**Finding the right pressure for the density of Sr2ZrTiO6 (P4/mmm)**

Our aim was to tune the pressure until the density of Sr2ZrTiO6 (P4/mmm) came within 0.01 g/cm³ of 5.18 g/cm³. All runs were done in the chgnet package with CHGNet 0.3.0+D3(BJ). The calculations could be done at 0, 1.5, 3 and 6 GPa only.

We started at 0 GPa and got 5.13 g/cm³. So far the value is too low. We know that pressure raises the density, so the next step was 3 GPa, which gave 5.22 g/cm³. The linear estimate from the last two runs is about 1.7 GPa. We used 1.5 GPa, the nearest available setting, which gives 5.18 g/cm³. That lies within the tolerance of the target, so no more runs are needed.

For reference, the following table collects every run described above in the order they were done.

```
pressure (GPa),density (g/cm³)
0,5.13
3,5.22
1.5,5.18
```